Among 9 crystals of four elements, we look for one whose maximum zone-centre phonon frequency without LO shift is 696.7 cm⁻¹, allowing 20.0 cm⁻¹. Each candidate's maximum zone-centre phonon frequency without LO shift is calculated in turn using PET-MAD-S 1.6 in UPET 0.3.1. We begin from the bulk moduli obtained in earlier calculations, shown for each candidate in the table that follows.

```
candidate	structure	bulk modulus (GPa)
Cd2Ge2AsP3	C2	67.8
ZrTa2MoSi2	Fmm2	159.2
Sc2AlInN4	R3m	212.4
La2MgInAg4	P4/mmm	61.0
Zn3CdSeS3	Amm2	65.9
TaWMoN3	P3m1	286.0
Sc2AlInN4	C2/m	208.7
Zn3Cd4Te6Se	R3m	42.3
Sn2Pb3Se3S2	R-3m	50.7
```

Earlier results for crystals of four elements show that those with a higher bulk modulus mostly have a higher maximum zone-centre phonon frequency without LO shift, and we use this to guide the choice of the next candidate.

The search starts with Cd2Ge2AsP3, for which the result is 365.3 cm⁻¹.

The value is too low. A higher bulk modulus should help, so we take Sc2AlInN4 (R3m), whose bulk modulus is 212.4 GPa, and obtain 722.0 cm⁻¹.

On a straight line through the last two points, the target corresponds to a bulk modulus of about 202.1 GPa. We therefore take Sc2AlInN4 (C2/m), whose bulk modulus of 208.7 GPa is the closest left, and obtain 688.9 cm⁻¹.

This crystal satisfies the target of 696.7 cm⁻¹, which ends the search.